This section looks among 11 crystals of space group R3c for one whose minimum optical phonon frequency lies within 3.0 cm⁻¹ of 126.4 cm⁻¹. Each candidate was calculated in turn with PBE in CP2K.

The mean atomic mass of each candidate is already known and is listed below.

```
candidate  mean atomic mass (u)
NbCuO3                     40.9
LiNbS3                     39.2
AlGaSe3                    66.7
ScInO3                     41.6
HfZnO3                     58.4
RuBiO3                     71.6
GaInO3                     46.5
ScBiO3                     60.4
ScGaO3                     32.5
AlInO3                     38.0
AlBiSe3                    94.6
```

Among crystals of space group R3c, a higher mean atomic mass has mostly gone with a lower minimum optical phonon frequency in earlier results. This guided the choice of candidates. A first calculation for RuBiO3 gave 73.7 cm⁻¹. The value was too low. GaInO3 has a lower mean atomic mass (46.5 u) and gave 126.9 cm⁻¹. This crystal is the one that was sought, and the search ended after two runs.